We look for the crystal among 16 crystals of space group P2_1/c whose density is 5.22 g/cm³, within 0.30 g/cm³, and calculate the density of one candidate at a time with r2SCAN in VASP. We already know the mean atomic mass of every candidate and list it below.

```
candidate,mean atomic mass (u)
LaYAl2O6,37.8
HfO2,70.2
Pt5S4,122.6
Pd7Se2,100.3
Na3ScF6,22.8
ZnCuS4,42.9
ZnNiS4,42.1
RbInBr4,86.7
WO2,71.9
LuYAl2O6,41.4
I2O5,47.7
PdPtAs4,100.2
Rb2SnI6,116.8
RhBi2,173.6
Na2Zn2O3,32.1
RbAuCl4,70.7
```

For crystals of space group P2_1/c, earlier results link a higher mean atomic mass to a higher density in most cases, and the search relies on this link.

1. A calculation for RhBi2, the first candidate, yields 11.60 g/cm³.
2. Since the value is too high, the search moves to PdPtAs4, whose mean atomic mass is lower at 100.2 u. Its result is 9.16 g/cm³.
3. Too high, so we pick a crystal with a lower mean atomic mass. The choice is I2O5, at 47.7 u, which gives 5.14 g/cm³.

With this result, the search has found the crystal it looks for.